The task is to pick from 17 crystals that contain niobium the one whose density is 6.9 g/cm³, to within 0.3 g/cm³. Each candidate in turn is calculated with r2SCAN, using the unnamed code. The mean atomic mass of every candidate is known in advance. It is listed below.

```
candidate,mean atomic mass (u)
NbSi3C4 (P3m1),28.2
NbCu3S4 (I-42m),51.5
TaNbAsP (Imm2),94.9
Nb4W3 (R-3m),131.9
ZrHfNb2N4 (P3m1),63.9
NbW2Mo (Pmmm),139.1
HfNbCN (P2/m),74.4
Ti2NbCN2 (I4mm),38.1
Nb2V2Si4As3P (I4mm),54.6
NbO2 (P4_2/mnm),41.6
Nb2Se5 (C2/m),83.0
Sr2ScNbO6 (Fm-3m),40.9
TaNbSb2O10 (Pm),48.4
Hf3NbO8 (I-42m),63.0
NbAl2Ru (I-4m2),62.0
NbAs (I4_1md),83.9
Nb6Si2CO3 (C2),56.1
```

Earlier results for crystals that contain niobium link the two properties: a higher mean atomic mass usually means a higher density. We use this to choose.

1. The first calculation, for NbSi3C4, gives a density of 4.1 g/cm³.
2. This lies below the target. We move to a higher mean atomic mass and pick Nb6Si2CO3 (56.1 u). It gives 7.2 g/cm³.

This is the crystal we looked for.